This search looks for the strain along [100] under uniaxial stress at which the transverse strain of Ba3ZrTi2O9 (Cmmm) equals 0.22 %, to within 0.04 %. All runs are done with PET-OMAD-S in UPET. Only -1.6, -0.8, +0.8 and +1.6 % are possible as settings for the runs.

A first run at -1.6 % gives 0.38 %. So far the result is too high. It is known that a crystal that is stretched in one direction usually shrinks across it. This points to +0.8 % as the next setting, which gives -0.18 %.

Drawing a straight line through the last two results puts the target near -0.91 %. The next run is at -0.8 %, the nearest setting available, and gives 0.19 %. That lies within the tolerance around the target of 0.22 %. The search stops here.